Here the strain along [001] under uniaxial stress is varied until the uniaxial stress of BaS (rock salt) comes to 1.7 GPa, allowing 0.2 GPa either way. Each run is a PBEsol calculation in Quantum ESPRESSO. Only the following settings can be run: -2, -1, +1 and +2 %.

A first run at +1 % comes out at 0.9 GPa. The value so far is too low. Since more stretching needs more tensile stress, the next setting to try is +2 %, which gives 1.7 GPa. That is within tolerance of the target, so the search stops here.